## Finding a crystal with a set effective hole mass among crystals of four elements

Which of 10 crystals of four elements has an effective hole mass of 0.52 mₑ, within 0.05 mₑ? The search answers this by calculating one candidate at a time with WC in SIESTA. A prior relaxation with LDA provided the structures for these calculations.

Earlier calculations give the band gap for every candidate. They are listed below.

| candidate | structure | band gap (eV) |
|---|---|---|
| LaYH6O6 | P-6 | 3.939 |
| GaIn5As2P4 | Pm | 0.384 |
| AlGa2InS6 | R3 | 1.127 |
| GaIn5As3P3 | Pm | 0.310 |
| Zn3Cd2Se2S3 | R3m | 1.368 |
| MgZn3CdS5 | R3m | 1.920 |
| LuAlGa2S6 | R3 | 1.026 |
| Cs2In2Br3F3 | R3m | 2.380 |
| Cs2Tl2Br3F3 | R3m | 1.898 |
| ScAlGa2S6 | R3 | 0.907 |

For crystals of four elements, earlier results link band gap and effective hole mass. A higher value of one mostly comes with a higher value of the other. The choice of candidates follows this.

Candidate 1 is Zn3Cd2Se2S3, with an effective hole mass of 0.34 mₑ.

The target is higher than this. A larger band gap is needed. MgZn3CdS5, with 1.920 eV, yields 0.55 mₑ.

The result matches the target of 0.52 mₑ within the tolerance. The search ends with this crystal.